# Finding the pressure that gives ZrHfCrN3 (Imm2) a target change in volume per atom

For ZrHfCrN3 (Imm2), the change in volume per atom should come to -1.8 %, within 0.1 %. Calculations with SevenNet-l3i5 in SevenNet determine the pressure needed. Calculations are available only at the following settings: 2, 4, 6 and 8 GPa.

The first run, at 2 GPa, gives -0.9 %. Starting at an extreme setting gave a value above the target. The remaining candidates therefore all lie on one side, and 6 GPa is tried next. The result is -2.5 %. Drawing a straight line through the last two results puts the target near 4.2 GPa. At the nearest setting, 4 GPa, the result is -1.8 %. The search is complete, since the result now meets the target of -1.8 % within the tolerance. It used three runs.